Target: a volume per atom of 13.17 Å³ for ZrN (rock salt), within 0.04 Å³, to be reached by adjusting the share of N replaced by C. Runs use SevenNet-0 in SevenNet. We can run at 0, 25, 50, 75 and 100 %, nothing in between.

Starting at 0 %: 12.29 Å³. Result too low at the extreme setting used first. Only one side is left to try, starting with 50 %: 12.75 Å³. Drawing a straight line through the last two results puts the target near 96 %. Next run at 100 %, the nearest available, gives 13.17 Å³. Target reached within the tolerance after three runs, so no further runs are needed.